## Cu3SbSe4 (R3m): mean nearest-neighbour distance as a function of pressure

The aim was to find the pressure at which the mean nearest-neighbour distance of Cu3SbSe4 (R3m) reached 2.3828 Å, within 0.0030 Å. This was determined by calculations with PBE in VASP. Runs were possible only at the following settings: 0, 1.5, 3 and 4.5 GPa.

A first calculation was carried out at 1.5 GPa and gave 2.4184 Å.

The current value was too high, and because pressure usually brings the atoms closer together, the search turned to the side this implied. At 4.5 GPa the result was 2.3831 Å.

This met the target of 2.3828 Å within the tolerance, and no further runs were made.